## Among sheets that contain indium: which crystal has the electron affinity we need

We look for an electron affinity of 4.25 eV, within 0.01 eV, among 8 sheets that contain indium. The electron affinity is calculated with PBE+D3(BJ) in the unnamed plane-wave code, one candidate at a time. From earlier calculations, each candidate has a known band gap. The table collects them.

| candidate | form | band gap (eV) |
|---|---|---|
| GaIn3Se3S | 2 layers | 1.15 |
| InSe | turned 180°, Se over Se | 1.21 |
| InS | 5 layers | 1.34 |
| In2Se3 | 2 layers | 0.86 |
| InTe | 2 layers | 0.97 |
| In2SeS | 4 layers | 0.87 |
| GaIn2Se3 | 2 layers | 1.16 |
| Ga3InSe4 | 2 layers | 1.30 |

We can lean on earlier results for sheets that contain indium. In those, crystals with a larger band gap mostly had a smaller electron affinity. The choice follows this trend.

1. First up is In2Se3, with an electron affinity of 4.55 eV.
2. This is too high, so we go to a crystal with a larger band gap. That is GaIn3Se3S, with 1.15 eV. Its result is 4.59 eV.
3. This is further from the target than before, even though GaIn3Se3S was chosen by the rule of thumb. Clearly the band gap is not the only thing that matters. We keep going. We are above the target. So we look for a larger band gap. InS, at 1.34 eV, gives 4.25 eV.

It meets the target within the tolerance. We have found our crystal.